We look for the biaxial strain in the (100) plane that brings the strain normal to the plane of ZrHf3O8 (Pmm2) to 0.6 % (tolerance 0.1 %), calculating with PBEsol in VASP 6.6.1. Runs are restricted to -1.6, -0.8, +0.8 and +1.6 %, and no other settings can be requested.

We start at -1.6 % and obtain 1.3 %. A crystal that is stretched in a plane usually gets thinner across it. With the value so far too high, the search continues at -0.8 %, which yields 0.6 %. This is within the tolerance, so the search ends.